The question here is simple: which pressure gives Mo (bcc) a product of resistivity and mean free path of 5.70 ×10⁻¹⁶ Ω m², to within 0.02 ×10⁻¹⁶ Ω m²? We answer it step by step with PBEsol calculations in the unnamed code. We are limited to a fixed set of settings here, namely 0, 5, 10 and 15 GPa, so no other values can be chosen.

The first run, at 0 GPa, gives 5.86 ×10⁻¹⁶ Ω m². Our first run sat at one end of the range of settings, and the value it gave was too high. The only way forward is towards the other end, so we try 10 GPa next and obtain 5.58 ×10⁻¹⁶ Ω m². Using a linear estimate based on the last two runs, the target should lie at about 5.7 GPa. We try 5 GPa, the nearest available setting, which gives 5.71 ×10⁻¹⁶ Ω m². This is near enough to 5.70 ×10⁻¹⁶ Ω m², so we stop after three runs.

To sum up, the following table gathers the runs described so far, listed in the order in which they were done.

| pressure (GPa) | resistivity × mean free path (×10⁻¹⁶ Ω m²) |
|---|---|
| 0 | 5.86 |
| 10 | 5.58 |
| 5 | 5.71 |